We want to find the strain along [110] under uniaxial stress at which Ba2ZrTiO6 (P4/mmm) has a transverse strain of -0.219 %, to within 0.040 %, using rigid-ion Morse calculations in LAMMPS 22 Jul 2025. Calculations are available only at the following settings: -1.6, -0.8, +0.8 and +1.6 %.

A first calculation at +1.6 % yields -0.400 %. With the result too low, we can rely on a simple physical fact: a crystal that is stretched in one direction usually shrinks across it. The setting that this suggests next is +0.8 %, and it gives -0.203 %. That is close enough to the target of -0.219 %, and the search stops. Interpolated between the runs, the setting for exactly -0.219 % is about +0.865 %.